We want the biaxial strain in the (0001) plane at which GeSb4Te7 (P-3m1) has an in-plane stress of -1.988 GPa, within 0.200 GPa. To find it, runs are made with r2SCAN+rVV10 in VASP. The choice of settings is limited to -2.4, -1.2, +1.2 and +2.4 %, and no further values can be calculated.

The search starts at -1.2 %. The result there is -1.000 GPa.
The value so far is too high. Since more stretching needs more tensile stress, the next setting to try is -2.4 %, which gives -2.082 GPa.
The result falls within the tolerance, so no further runs are needed. In all, two runs were made.